**Among nitrogen-doped crystals: which crystal has the change in volume per atom we need**

Our candidates are 8 nitrogen-doped crystals. The goal is a change in volume per atom of -1.25 %, within 0.10 %. Each calculation uses PET-MAD-S 1.6+D3(BJ) in UPET and covers one crystal. The table below lists the distance to the site's neighbours for every candidate, taken from earlier calculations.

| candidate | crystal structure | defect | mean distance to neighbours (Å) |
|---|---|---|---|
| Bi4Se3 | R-3m | N-doped, cell of 28 atoms | 2.26 |
| Mg2SO | P4/mmm | N-doped, +0.5% biaxial strain in the (001) plane, cell of 32 atoms | 2.15 |
| AlGa2InAs4 | R3m | N-doped, cell of 32 atoms | 2.11 |
| GeSn4C3 | P-43m | N-doped, cell of 32 atoms | 2.21 |
| WS2 | P6_3/mmc | N-doped, +2% biaxial strain in the (0001) plane, cell of 24 atoms | 2.03 |
| Ga5As3P2 | R3m | N-doped, cell of 40 atoms | 2.09 |
| Ga3As2P | Imm2 | N-doped, cell of 30 atoms | 2.04 |
| HfS2 | CdI2 type | N-doped, +1.6% biaxial strain in the (0001) plane, cell of 27 atoms | 2.05 |

We can lean on earlier results for nitrogen-doped crystals. In those, crystals with a larger distance to the site's neighbours mostly had a smaller change in volume per atom. The choice follows this trend.

1. The first candidate is N-doped AlGa2InAs4. Its change in volume per atom comes out as -3.62 %.
2. We are below the target. So we look for a smaller distance to the site's neighbours. N-doped WS2, at 2.03 Å, gives 0.13 %.
3. From the last two results, a straight line points to a distance to the site's neighbours of roughly 2.06 Å. We take N-doped HfS2, with 2.05 Å, as the closest. It gives -0.43 %.
4. Using a straight line through the last two results, we aim for a distance to the site's neighbours near 2.08 Å. The best match left is N-doped Ga5As3P2, at 2.09 Å. It gives -2.50 %.

After four runs, the search stops here without a match. The results so far, read together with the rule that guided the search, put the wanted distance to the site's neighbours between 2.05 Å and 2.09 Å. None of the untried candidates falls in that range. The closest result was for N-doped HfS2, at -0.43 %.